Target: a minimum direct gap of 1.725 eV ± 0.090 eV. Candidates: 14 crystals that contain arsenic. Method: PBE+D3, GPAW 26.7.0, one candidate per run. Structural relaxation preceded these calculations and was done with PBEsol.

Known mean atomic mass of the candidates:

| candidate | mean atomic mass (u) |
|---|---|
| Al2In4As3P3 (Cm) | 69.2 |
| Ag3AsSe3 (R3c) | 90.8 |
| Al2GaIn3As3P3 (Cm) | 65.5 |
| Ca3AsCl3 (Pm-3m) | 43.1 |
| Al5GaAs6 (P31m) | 54.5 |
| Ga3AsP2 (Imm2) | 57.7 |
| Ga2In2AsP3 (Pmm2) | 67.1 |
| BiAsO4 (I-4) | 58.0 |
| BiAsO4 (I4_1/a) | 58.0 |
| Ga4AsP3 (Cm) | 55.8 |
| In4AsP3 (P3m1) | 78.4 |
| Ga4SbAsP2 (I-4) | 67.2 |
| GaAs3N4 (P3m1) | 43.8 |
| Al3As2P (Cmc2_1) | 43.6 |

Earlier results for crystals that contain arsenic show that those with a higher mean atomic mass mostly have a smaller minimum direct gap. This guides the choice of candidates. Ga3AsP2 is calculated first, giving a minimum direct gap of 1.433 eV. This is too low, so a crystal with a lower mean atomic mass is taken next: Al5GaAs6, with 54.5 u. It gives 1.494 eV. Below target. Next: GaAs3N4, lower mean atomic mass (43.8 u). Result: 0.560 eV. The outcome for GaAs3N4 runs counter to the expected tendency. Clearly more than the mean atomic mass matters here. The search is continued. Since the value lies below the target, Ca3AsCl3 is chosen for its lower mean atomic mass of 43.1 u. Its result is 1.758 eV. This crystal meets the target of 1.725 eV, which concludes the search after four runs.